**A crystal with the wanted ionisation energy among films with (10-10) faces**

We look for a crystal among 12 films with (10-10) faces with an ionisation energy of 6.64 eV, to within 0.07 eV. Each run covers one candidate, with HSE06@PBE in GPAW 26.7.0. Relaxation of the structures was done earlier, with PBEsol.

Earlier calculations give the following band gap for the candidates:

```
candidate          crystal structure                     film  band gap (eV)
GaN(10-10)                         –  14 Å, Ga at the surface            2.9
GaF3(10-10)                     R-3c                    4.3 Å            6.6
Sr2MgH5I(10-10)                    –    9 Å, I at the surface            3.0
AlP(10-10)                  wurtzite                   16.7 Å            2.6
AlGa3In2N6(10-10)               P31m                    9.9 Å            2.4
MgTe(10-10)                   P6_3mc                   11.8 Å            2.8
Ga3As2P(10-10)                P6_3mc                    3.4 Å            2.6
Zn2CdSe3(10-10)               P6_3mc                    3.5 Å            2.9
CaLiP(10-10)                   P-62m                   18.0 Å            1.6
AlN(10-10)                  wurtzite                    5.4 Å            3.8
SiGe3(10-10)                  P6_3mc          6.9 Å, H-capped            1.7
BN(10-10)                   wurtzite                    6.6 Å            5.5
```

For films with (10-10) faces, earlier results link a larger band gap mostly to a higher ionisation energy. The next candidate is chosen accordingly.

The first candidate is MgTe(10-10), with an ionisation energy of 6.15 eV. Too low. We move to a larger band gap and take Sr2MgH5I(10-10) (3.0 eV), which gives 5.73 eV. Contrary to the rule of thumb, Sr2MgH5I(10-10) moved the result away from the target. Band gap alone does not decide it, and we go on. Since the value is too low, we pick AlN(10-10), whose band gap is larger at 3.8 eV. The result is 6.59 eV. With the target, 6.64 eV, met, this is the crystal sought. The search ends after three runs.